Identification of a crystal with a target minimum direct gap among crystals of three elements

Which of 15 crystals of three elements has a minimum direct gap of 1.64 eV, within 0.20 eV, was determined by calculating the minimum direct gap of the candidates one by one with r2SCANh in VASP. The atomic positions and cell parameters had been optimized with PBE before these calculations were performed. The following table gives the known mean atomic mass for each candidate.

| candidate | structure | mean atomic mass (u) |
|---|---|---|
| Al4SbAs3 | P-43m | 57 |
| TiPtGe | half-Heusler | 105 |
| In3AsP2 | Imm2 | 80 |
| HfSn3O8 | C2/m | 55 |
| Sc2PbS4 | Pnma | 61 |
| AlIn3As4 | P-43m | 84 |
| TiSiC2 | P3m1 | 25 |
| Sc3BiO6 | R3 | 44 |
| ScGaO3 | Pnma | 33 |
| ZrHfO4 | P-4m2 | 56 |
| CuScO2 | P6_3/mmc | 35 |
| ZrHfO4 | Pban | 56 |
| Nb2Pd3S8 | Pbam | 59 |
| LiGaO2 | P6_3/mmc | 27 |
| Na2ClF | P4/mmm | 25 |

Candidates were selected with the help of earlier results for crystals of three elements, which show that a higher mean atomic mass mostly coincides with a smaller minimum direct gap. For LiGaO2, the first candidate, the minimum direct gap was calculated as 4.16 eV. As the value was too high, Al4SbAs3 was taken next because of its higher mean atomic mass of 57 u. A value of 1.57 eV was obtained. Since this result lies within the tolerance, the search was concluded with this crystal.